At which biaxial strain in the (001) plane does the mean nearest-neighbour distance of Si (diamond) reach 2.379 Å, within 0.002 Å? Calculations with PBE in CP2K answer this. No setting other than -1, 0, +1 and +2 % can be run.

A first calculation at -1 % yields 2.357 Å. The current value is too low. Stretching a crystal usually moves its atoms apart, so 0 % is the next choice, and it gives 2.367 Å.

A straight line through the last two runs reaches the target near +1.2 %. The nearest available setting, +1 %, gives 2.378 Å. That is within tolerance, so no further run is needed. The search took three runs.